Here we search for the strain along [11-20] under uniaxial stress at which the uniaxial stress of AlBAsN (P-6m2) equals -7.15 GPa to within 0.70 GPa, using PET-OMat-S+D3(BJ) in UPET. Calculations are only available at the following settings: -2, -1, +1 and +2 %.

The first run, at +2 %, gives 6.34 GPa.

The value so far is too high. Since more stretching needs more tensile stress, the next setting to try is +1 %, which gave 3.25 GPa.

A straight line through the last two runs reaches the target at about -2.4 %. The nearest available setting is -2 %, which gives -6.91 GPa.

That falls within the tolerance, which finishes the search after three runs.

All of the runs mentioned above are gathered in the following table, in the order they were made.

| strain (%) | uniaxial stress (GPa) |
|---|---|
| 2 | 6.34 |
| 1 | 3.25 |
| -2 | -6.91 |